Here we want to know what pressure brings the change in volume per atom of AuBi3 (P4/mmm) to −4.55 %, within a tolerance of 0.20 %. Each step is a calculation with PBEsol using GPAW. In this tutorial, the only settings we can run are 1, 2, 3 and 4 GPa.

As a first run, we take 2 GPa. This gives −3.23 %. That is too high. With only one run, we do not yet know which way to go, so a second run is made at 3 GPa. It gives −4.64 %.

We are now within the tolerance, which ends the search after two runs. For a finer answer, interpolation between the runs puts exactly −4.55 % at roughly 2.94 GPa.